Suppose we need a crystal with an ionisation energy of 7.716 eV, within 0.200 eV, from a set of 12 films that contain fluorine. Calculations with PBE in VASP are done for one candidate after another. The crystal structures had been relaxed beforehand with PBEsol. For each candidate the band gap is already known from earlier calculations. These values are collected below.

| candidate | crystal structure | film | band gap (eV) |
|---|---|---|---|
| K2AgF3(110) | – | 11 Å, Ag at the surface | 2.01 |
| CaHgF4(010) | Cmmm | 11.1 Å | 1.90 |
| LiAlF4(110) | – | 9 Å, F at the surface | 6.69 |
| SrZnNF(100) | P4/nmm | 3.7 Å | 0.88 |
| SrF2(111) | fluorite | 13.3 Å | 6.46 |
| ZnF2(110) | rutile | 6.7 Å | 3.37 |
| FeF2(001) | rutile | 5.6 Å | 0.17 |
| SnF2(001) | P4_12_12 | 10.3 Å | 2.91 |
| AgHF2(11-20) | R-3m | 7.4 Å | 1.90 |
| Mg3H2Cl2F2(100) | – | 7 Å, F at the surface | 4.71 |
| Si2Ge2F(010) | – | 13 Å, H-capped, F at the surface | 0.34 |
| BaSrF4(110) | – | 8 Å, Ba at the surface | 5.34 |

Earlier results for films that contain fluorine show that those with a larger band gap mostly have a higher ionisation energy. This guides the choice of the next candidate. The search opens with AgHF2(11-20), whose ionisation energy is 5.972 eV. That falls short, so a crystal with a larger band gap is next. For Mg3H2Cl2F2(100), with a band gap of 4.71 eV, we find 6.692 eV. Being below the target, this points to a larger band gap, so we try SrF2(111) at 6.46 eV. It yields 7.705 eV. This is the crystal we wanted, and the search ended after three runs.